One candidate at a time, EAM calculations in LAMMPS give the elastic constant C33 of 12 crystals that contain copper, with the aim of reaching 140 GPa within 6 GPa. For each candidate, the mean nearest-neighbour distance is already known from earlier calculations and is given below.

| candidate | mean nearest-neighbour distance (Å) |
|---|---|
| CoNi2Cu2 (R-3m) | 2.503 |
| Ti2CoCu (P4/mmm) | 2.651 |
| Ti2CoCu (P4/nmm) | 2.581 |
| Ni5Cu3 (R-3m) | 2.511 |
| Fe2Co3Cu2Pt7 (P4mm) | 2.609 |
| CoCu5 (P4/mmm) | 2.535 |
| Co3Cu4Pt (P3m1) | 2.514 |
| Al2Cu5Pt (R-3m) | 2.547 |
| CoCu2Pt (P4mm) | 2.532 |
| CoCuPt (P3m1) | 2.545 |
| Al3Cu4 (R-3m) | 2.616 |
| CoCu9Pt2 (P4/mmm) | 2.535 |

Since earlier results for crystals that contain copper show that those with a larger mean nearest-neighbour distance mostly have a lower elastic constant C33, the mean nearest-neighbour distance of each candidate offered a guide to where its elastic constant C33 would lie.

The first candidate is CoCu2Pt, and its elastic constant C33 comes out as 179 GPa. This is above the target, and Al2Cu5Pt is chosen next for its larger mean nearest-neighbour distance of 2.547 Å. It yields 195 GPa. The result for Al2Cu5Pt moved away from the target, against the rule of thumb, so the mean nearest-neighbour distance is not all that counts. The search continues. With the value too high, a candidate with a larger mean nearest-neighbour distance follows. Ti2CoCu (P4/nmm), whose mean nearest-neighbour distance is 2.581 Å, gives 134 GPa. With this, the search has found the crystal it was looking for after three runs.